To see at which pressure TiNi2RuSi8 (Cmmm) attains a lattice parameter a of 6.969 Å, within 0.010 Å, we run a sequence of calculations with PET-OMAD-S in UPET. The calculations are limited to a fixed set of settings, namely 0, 4, 8, 12 and 16 GPa, and no values in between are available.

The first run, at 8 GPa, gives 6.897 Å. The value so far is too low. Since pressure usually shortens the lattice parameters, the next setting should lie on the side this indicates, and so we take 0 GPa, which gives 7.050 Å. A straight line through the last two runs reaches the target at about 4.2 GPa. The nearest available setting is 4 GPa, and it gives 6.973 Å. This is within the tolerance, and the search is complete after three runs.

For reference, all of these runs are collected here in the order they were carried out.

| pressure (GPa) | a (Å) |
|---|---|
| 8 | 6.897 |
| 0 | 7.050 |
| 4 | 6.973 |